### Lattice parameter a of Ge11Sn5 (Pm) as a function of share of Sn replaced by Si

Problem: at which share of Sn replaced by Si does the lattice parameter a of Ge11Sn5 (Pm) reach 7.04 Å, within 0.02 Å? Calculations with r2SCAN in GPAW answer this. Admissible settings: 0, 40, 60, 80 and 100 %. No intermediate values can be computed.

First run: 100 %, result 6.84 Å.
The first run lies at a limit of the range, and its result is too low. Only one direction is left. The run at 60 % gives 7.03 Å.
The deviation from the target 7.04 Å is within the tolerance. The search ends here.